For SrTiO3 (I4/mcm), the biaxial strain in the (001) plane is sought at which the minimum direct gap equals 2.456 eV within a tolerance of 0.010 eV. The minimum direct gap is calculated with AM05+U using VASP. Calculations are available only at -3, -2, -1 and 0 %.

The search begins at 0 %, where the result is 2.285 eV.

A value that is too low at the very edge of the range leaves only one direction open. Accordingly, -2 % is tried next, with a result of 2.450 eV.

This is within the tolerance of the target, and the search ends here.